The search covers 11 crystals that contain nickel. The goal is a mean nearest-neighbour distance of 2.3596 Å, within 0.0090 Å. Each candidate is calculated in turn with PBEsol in VASP. The mean atomic mass of each candidate is already known:

```
candidate     structure  mean atomic mass (u)
NiAs             Cmc2_1                    67
Al4Co3Ni4          P3m1                    47
VCo4Ni3Si4           Pm                    48
Al6Ni3PtRu2      P4/mmm                    61
CeNiSn             Pnma                   106
Co2NiSi6           C2/c                    38
AlNi               Pmmn                    43
Ni3PdSi3Ge           Pm                    55
CoNi2Ru2Si10        R3m                    44
ZnNi             P4/mmm                    62
NiBiSe            P2_13                   116
```

The candidates are crystals that contain nickel. In earlier results for such crystals, a higher mean atomic mass mostly went with a larger mean nearest-neighbour distance. This rule guides the search.

The first candidate is ZnNi. Its mean nearest-neighbour distance comes out at 2.4833 Å. That is too high. The next candidate has a lower mean atomic mass. It is Co2NiSi6, at 38 u, and it gives 2.2972 Å. A straight line through the last two results reaches the target at a mean atomic mass near 46 u. The closest candidate still left is Al4Co3Ni4 (47 u), which gives 2.3610 Å. This crystal is the one sought. No further candidates need checking.